The question is at which biaxial strain in the (001) plane the volume per atom of TaNb3N4 (Imm2) reaches 10.87 Å³, within 0.03 Å³. This is answered by calculations with MACE-MPA-0 in MACE. Runs can only be performed at the following settings: -2.4, -1.2, 0, +1.2 and +2.4 %.

The first run, at -2.4 %, gives 10.53 Å³. The value so far is too low. Since stretching a crystal usually gives it more volume, the next run uses -1.2 %, which gives 10.69 Å³. From a straight line through the two most recent results, the target should be met near +0.1 %. The run was made at 0 %, the nearest possible setting, giving 10.86 Å³. That lies within the tolerance, and no further runs were needed.